r2SCAN calculations in the unnamed plane-wave code are used to find, among 12 crystals that contain niobium, one with a formation energy of -2.407 eV/atom. A result within 0.100 eV/atom counts as a match. Candidates are calculated one by one. For each candidate, the mean nearest-neighbour distance is known from earlier calculations. The values follow.

\begin{tabular}{lrr}
\hline
candidate & structure & mean nearest-neighbour distance (Å) \\
\hline
TaNbMo2 & P2/m & 2.7536 \\
Ta2NbBiO10 & Pm & 1.9101 \\
NbBO4 & I4\_1/amd & 1.5641 \\
NbPbO3 & cubic perovskite & 2.1974 \\
HfNb3O8 & Immm & 2.0239 \\
NbB2 & I4\_1/amd & 1.9962 \\
NbAl2 & I4/mmm & 2.7339 \\
TaNbCr4 & P6\_3mc & 2.5526 \\
ZrNbGe2O6 & Pmm2 & 1.9881 \\
TaNb & Cmmm & 2.8623 \\
Hf2NbCN2 & P-3m1 & 2.2586 \\
Ta3Nb4VC8 & Cm & 2.2064 \\
\hline
\end{tabular}

Among crystals that contain niobium, those with a larger mean nearest-neighbour distance mostly have a higher formation energy. The search uses this as a guide.

1. The search starts with NbBO4. The result is -2.799 eV/atom.
2. This is too low. A crystal with a larger mean nearest-neighbour distance is next: Ta2NbBiO10, with 1.9101 Å. It gives -2.402 eV/atom.

The crystal meets the target. No further candidates are needed.